Volume per atom of Li3N (P6_3/mmc) as a function of biaxial strain in the (10-10) plane

Task: find the biaxial strain in the (10-10) plane at which Li3N (P6_3/mmc) has a volume per atom of 8.06 Å³, give or take 0.01 Å³. Each run uses LDA in VASP. Calculations can be run at 0, +0.75, +1.5 and +2.25 %, and at no other setting.

A first calculation at 0 % gives 7.97 Å³. The current value is too low. It is known that stretching a crystal usually gives it more volume. This points towards +0.75 %, which gives 8.06 Å³. This is within the tolerance, so the search ends.